For W3Mo2 (Fmmm), we seek the biaxial strain in the (001) plane at which the volume per atom equals 15.80 Å³ within 0.04 Å³, using PBE calculations in CP2K. For reference, the available settings are -2, -1, 0, +1 and +2 %, and no others.

We begin at 0 %, which gives 16.00 Å³. A value that is too high calls for a change of setting, and stretching a crystal usually gives it more volume. The next choice is -1 %, with a result of 15.81 Å³. With this, the target of 15.80 Å³ is reached within the tolerance, and no further runs are needed.